Among 11 crystals of space group Immm that contain oxygen, we want the one that reaches a mean nearest-neighbour distance of 2.118 Å, within 0.007 Å. We compute the mean nearest-neighbour distance with PET-OMAD-S in UPET, one crystal after another. We already know the mean atomic mass of every candidate, so we list it here:

```
candidate   mean atomic mass (u)
Sr2CuO3                    47.80
Na2PtO2                    54.61
Zr2HfTiO8                  44.73
Ca2CuO3                    31.95
Si3PbO8                    34.95
La3Ti2N3O4                 51.54
Mg3Zn2O5                   28.37
ZrHf2O6                    60.47
Hf2SnO6                    63.52
Ba2CuO3                    64.37
Zr4HfO10                   46.89
```

Among crystals of space group Immm that contain oxygen, a higher mean atomic mass mostly goes with a larger mean nearest-neighbour distance, judging by earlier results. That guides our choice here. First up is Hf2SnO6. It comes out at 2.179 Å. Since we're above the target, we try Na2PtO2, with its lower mean atomic mass of 54.61 u. It gives 2.156 Å. That is too high, so we pick a crystal with a lower mean atomic mass: Sr2CuO3, at 47.80 u, which gives 2.118 Å. This crystal meets 2.118 Å, and we need to look no further.